To identify a crystal with a minimum direct gap of 4.938 eV (tolerance 0.200 eV) among 12 crystals of space group R32, revTPSS calculations were run in VASP for one candidate at a time. These calculations were performed on structures previously relaxed with PBEsol. The following table gives the mean atomic mass of each candidate, which was available beforehand.

```
candidate	mean atomic mass (u)
NaLiBi2O6	54.39
ScAlO3	23.99
SrZrAl2O6	32.88
LaLuAl2O6	46.38
KBe2BO3F2	17.10
Lu2YScO6	57.98
LaCo3B4O12	27.55
KLiBi2O6	56.00
AlGaO3	28.94
LaSc3B4O12	25.45
AlInO3	37.96
Lu2YAlO6	56.18
```

For crystals of space group R32, previous results indicated that a higher mean atomic mass was mostly accompanied by a smaller minimum direct gap. This trend was used to choose the next candidate.

The search began with AlGaO3, which gave 4.267 eV. As the last result was too low, the search moved to a lower mean atomic mass and took ScAlO3 (23.99 u), giving 4.738 eV. With this result, the crystal that was looked for had been found.